### Which of the crystals that contain barium has the wanted minimum direct gap

Calculations with PBE0@PBE in GPAW 26.7.0 are used to search 16 crystals that contain barium. The target is a minimum direct gap of 1.7 eV, with a tolerance of 0.2 eV. One candidate is calculated at a time. The structures used here come from an earlier relaxation with PBEsol. For every candidate, the mean atomic mass is already known. The table lists it.

```
candidate,structure,mean atomic mass (u)
Ba2PbP2,Cmc2_1,108.8
BaSi2PbO6,Amm2,49.7
Ba3P2O8,R-3m,46.3
Ba2MgWO6,Fm-3m,57.9
Ba2TaBiO6,C2/m,76.1
BaSe2,I4/mmm,98.4
Ba2HfO4,I4/mmm,73.9
Ba3GaN3,P6_3/m,74.8
BaCl2,P-62m,69.4
Ba2CdO3,C2/c,72.5
BaHfAl2O6,I-42m,46.6
Ba2HF3,R3m,55.4
RbBa2PCl2,P-6m2,77.0
Ba2NaClO6,Fm-3m,42.9
BaZrO3,cubic perovskite,55.3
BaPb2As2O8,P1,63.8
```

Earlier results for crystals that contain barium show a pattern. Those with a higher mean atomic mass mostly have a smaller minimum direct gap. This guides the choice of candidates. The search starts with BaHfAl2O6, which gives 5.8 eV. The value is too high. A higher mean atomic mass is called for, so BaSe2 comes next (98.4 u). The result is 2.7 eV. Too high. We move to a higher mean atomic mass and select Ba2PbP2, with 108.8 u. There the value is 1.7 eV. With this result the target is met. The search ends here.